Which of 10 films that contain gallium reaches a surface energy of 0.39 J/m², within 0.04 J/m²? Each candidate is calculated in turn with SevenNet-l3i5 in SevenNet.

Earlier calculations supply the mean nearest-neighbour distance of the candidates, which the table below collects.

```
candidate          crystal structure    film  mean nearest-neighbour distance (Å)
AlGaAg2As2I2(100)                 C2  15.3 Å                                 2.53
GaIn2Te2Se(11-20)               P3m1   6.3 Å                                 2.78
Ga3Os(001)                  P4_2/mnm  10.1 Å                                 2.47
Ga6As5P(010)                      Cm  12.1 Å                                 2.42
MgGa3Ni4(10-10)                 R-3m   5.9 Å                                 2.44
Al3Ga2(010)                     C2/m  10.3 Å                                 2.76
GaInN2(010)                       Cm   8.5 Å                                 1.98
Ga2SbAs(11-20)                  P3m1   8.4 Å                                 2.49
AlGaSbP(11-20)                   R3m   6.2 Å                                 2.44
Al2Ga3As2P3(100)                Imm2   7.8 Å                                 2.37
```

For films that contain gallium, earlier results show that a larger mean nearest-neighbour distance mostly goes with a lower surface energy, and this guides the choice.

First, AlGaSbP(11-20) is calculated, giving 0.52 J/m². Since the result is too high, AlGaAg2As2I2(100) is taken next, with its larger mean nearest-neighbour distance of 2.53 Å. It gives 0.31 J/m². The last two results, joined by a straight line, point to a mean nearest-neighbour distance of about 2.50 Å. Of the remaining crystals, Ga2SbAs(11-20), with 2.49 Å, is closest and gives 0.41 J/m². With this value inside the tolerance, the search is complete after three runs.